Which of the crystals of two elements came closest to the wanted band gap

Which of 12 crystals of two elements had a band gap of 6.424 eV, within 0.300 eV? To find out, we calculated the band gap of one candidate at a time, using HSEsol in the unnamed plane-wave code. The structures used here came from an earlier relaxation with PBEsol. Before starting, we collected the known mean atomic mass of each candidate in a table.

```
candidate    structure  mean atomic mass (u)
CaF2          fluorite                 26.02
InN               Pa-3                 64.41
Sn3N4            I-43d                 58.88
MgO          rock salt                 20.15
CuBr       zinc blende                 71.72
In2O             Pn-3m                 81.88
WS3             P6/mmm                 70.00
SnO2            P3_221                 50.24
Ta2O5             Pmm2                 63.13
InSb              Pa-3                118.29
Au2Sn           I4/mcm                170.88
TiO2            rutile                 26.62
```

We used a trend seen in earlier results for crystals of two elements: those with a higher mean atomic mass mostly had a smaller band gap. This guided which candidate we picked.

1. Our first calculation was for CuBr, which gave 2.103 eV.
2. Since the value was too low, the next candidate needed a lower mean atomic mass. We took MgO (20.15 u), which gave 6.421 eV.

Since this matched the target of 6.424 eV closely enough, we had found the crystal we wanted.